The task is to find the pressure that brings the density of SrCd3F8 (Pm-3m) to 6.22 g/cm³, within 0.02 g/cm³, using PBEsol in Quantum ESPRESSO. The runs available to us cover 0, 2, 4, 6 and 8 GPa, and nothing in between.

We start at 0 GPa and get 5.81 g/cm³. We are too low at this point. The physics helps here: pressure raises the density. So we move to 2 GPa, and that gives 5.92 g/cm³. A straight line through the last two runs hits the target at about 7.5 GPa. The nearest available setting is 8 GPa, and there we get 6.22 g/cm³. Here the result is inside the tolerance, and the search is done after three runs.